Finding a crystal with a given band gap among crystals that contain niobium

Which of 10 crystals that contain niobium has a band gap of 1.84 eV, within 0.20 eV? We calculate the band gap for one candidate at a time, with HSE06@PBE in GPAW 26.7.0. PBE provides the relaxed structures. The calculations here start from them. We already know the mean atomic mass for each candidate:

| candidate | mean atomic mass (u) |
|---|---|
| Cs4NbBiI12 (R-3m) | 130.91 |
| NbAlO4 (Imm2) | 30.65 |
| NbBiO4 (Pnna) | 60.98 |
| Li2NbAsO6 (R-3) | 27.77 |
| TaNb3N4 (Pmm2) | 64.46 |
| LaNbO4 (P2_1/c) | 49.30 |
| Cs4NbBiBr4Cl8 (C2/m) | 79.82 |
| KNbO3 (cubic perovskite) | 36.00 |
| CsLiNb2O6 (R3) | 42.17 |
| YNbO4 (P2_1/c) | 40.97 |

For crystals that contain niobium, earlier results link the two properties: when the mean atomic mass is higher, the band gap is mostly smaller. We choose candidates with this in mind.

Candidate one is CsLiNb2O6. The calculation gives 5.91 eV.

This is too high. So we pick a crystal with a higher mean atomic mass: Cs4NbBiI12, with 130.91 u. It gives 1.37 eV.

The value falls short. We choose Cs4NbBiBr4Cl8, whose mean atomic mass of 79.82 u is lower. The calculation yields 1.73 eV.

So this crystal is the one we want. The search ends.